Screening of single layers for a specified minimum direct gap

Which of 10 single layers has a minimum direct gap of 1.99 eV, within 0.06 eV? Candidates are calculated one by one, using r2SCAN+rVV10 in VASP 6.6.1.

Values of mean nearest-neighbour distance from earlier calculations are available for all candidates and are given here.

| candidate | mean nearest-neighbour distance (Å) |
|---|---|
| SnSb2Te4 | 3.0558 |
| MoSeS | 2.4483 |
| PtO2 | 2.0349 |
| ZrHfSn2S8 | 2.5379 |
| SnS2 | 2.5682 |
| SnO2 | 2.0897 |
| WS2 | 2.4046 |
| ZrS2 | 2.5666 |
| SnPbTe2 | 2.9453 |
| SnSe2 | 2.7087 |

Past results for single layers suggest that a larger mean nearest-neighbour distance mostly means a smaller minimum direct gap, and this is used to guide the search. The first candidate is MoSeS, with a minimum direct gap of 1.69 eV. Next comes WS2, chosen for its smaller mean nearest-neighbour distance of 2.4046 Å because the last result was too low, and it yields 1.99 eV. This is the crystal sought, and the search ends after two runs.